## Finding the biaxial strain in the (001) plane that gives Co2P (antifluorite) a chosen minimum optical phonon frequency

At which biaxial strain in the (001) plane does the minimum optical phonon frequency of Co2P (antifluorite) reach 293 cm⁻¹, to within 2 cm⁻¹? Calculations with PBEsol in VASP are used to find out. The choice of settings is limited to 0, +0.75, +1.5 and +2.25 %, and no further values can be calculated.

At 0 %, the starting point, the result is 310 cm⁻¹.
With the first setting already at the limit of the range and its result too high, every remaining candidate lies on one side. Next in line is +0.75 %, with a result of 299 cm⁻¹.
Drawing a straight line through the last two results, we expect the target at about +1.16 %. The nearest setting we can use is +1.5 %. It gives 288 cm⁻¹.
No available setting meets the tolerance. The neighbouring settings +0.75 % and +1.5 % give results on either side of 293 cm⁻¹, and the closest is +1.5 %, at 288 cm⁻¹. Interpolating linearly between them, the target would be reached at roughly +1.16 %.